Candidates from a set of 14 films that contain lithium are calculated in turn, with PBE in CP2K 2026.2, until one has an electron affinity within 0.100 eV of 0.968 eV. The structures used here are those obtained by relaxation with PBEsol. Values of the band gap from earlier calculations are given below for all candidates.

| candidate | crystal structure | film | band gap (eV) |
|---|---|---|---|
| LiYO2(010) | P2_1/c | 6.1 Å | 2.901 |
| LiAsSe2(110) | C2/m | 5.4 Å | 0.426 |
| Li2NbBiO6(11-20) | R-3 | 7.8 Å | 1.047 |
| LiF(110) | rock salt | 9.9 Å | 6.330 |
| RbNaLi2O2(100) | Pmn2_1 | 6.9 Å | 1.480 |
| NaLiCl2(110) | P4/mmm | 13.4 Å | 5.441 |
| LiInO2(100) | I4_1/amd | 6.5 Å | 1.880 |
| Li2HfO3(010) | C2/c | 4.5 Å | 2.192 |
| RbLiF2(001) | C2/c | 3.9 Å | 5.050 |
| CaLi2GeO4(100) | I-42m | 7.7 Å | 3.440 |
| LiGeBO4(100) | I-4 | 11.3 Å | 3.462 |
| LiCrPBr(11-20) | P3m1 | 5.3 Å | 0.363 |
| NaLiH4N2(010) | Fdd2 | 8.4 Å | 2.356 |
| Li3Bi(0001) | P6_3/mmc | 16.9 Å | 0.561 |

Previous results for films that contain lithium relate the two properties. Those with a larger band gap mostly have a smaller electron affinity, and this directs the choice. The calculation for LiCrPBr(11-20), the first candidate, yields 4.388 eV. Since the value is too high, the search moves to a larger band gap. RbLiF2(001), with 5.050 eV, gives 0.972 eV. This crystal fulfils the condition. The search ends after two runs.